Dependence of the mean nearest-neighbour distance of Cs4HBr2F (Cmmm) on biaxial strain in the (010) plane

The biaxial strain in the (010) plane is varied until the calculated mean nearest-neighbour distance of Cs4HBr2F (Cmmm) comes within 0.0020 Å of 3.1124 Å. All runs use CHGNet 0.3.0+D3(BJ) in the chgnet package. The setting can take only the values -3.6, -2.4, -1.2 and 0 %, and no others are available for calculation.

The initial run is made at 0 % and gives 3.1287 Å. At this stage the result was too high. It is known that stretching a crystal usually moves its atoms apart. Accordingly, the search moved to -2.4 %, where the calculated value was 3.0970 Å. The straight line through the two most recent points crosses the target at about -1.2 %. A run at -1.2 %, the nearest available setting, gives 3.1133 Å. This result lies within the tolerance, and the search ended.